Which biaxial strain in the (0001) plane brings the volume per atom of In2Ni3Au (P6/mmm) to 17.01 Å³, within 0.03 Å³? PET-OMat-S calculations in UPET 0.3.1 are made at several settings to find out. The available settings are limited to -2.4, -1.6, -0.8 and 0 %.

A first calculation at -2.4 % yields 16.67 Å³.

So far the value was too low. The next setting, -0.8 %, lies on the side indicated by the fact that stretching a crystal usually gives it more volume. Its result was 17.02 Å³.

This is within the tolerance. The search ends after two runs.

By interpolation, the value of exactly 17.01 Å³ corresponds to about -0.846 %.